# Adjustment of the pressure to reach a chosen volume per atom for NiSi2 (Fm-3m)

For NiSi2 (Fm-3m), we look for the pressure giving a volume per atom of 12.9 Å³, accepting results within 0.1 Å³. The calculations use PBE in the unnamed code. Runs are possible at -2, -1, 0, 3, 7, 15, 30, 50, 75 and 100 GPa and at no other setting.

The first run, at 0 GPa, gives 13.4 Å³. Because pressure lowers the volume per atom and the current value is too high, the workflow selects 50 GPa as the next setting. It returns 10.9 Å³. The last two runs, joined by a straight line, point to about 10.0 GPa. Running at the nearest available setting, 7 GPa, gives 12.9 Å³. That is within the tolerance of the target value, and no further runs are needed.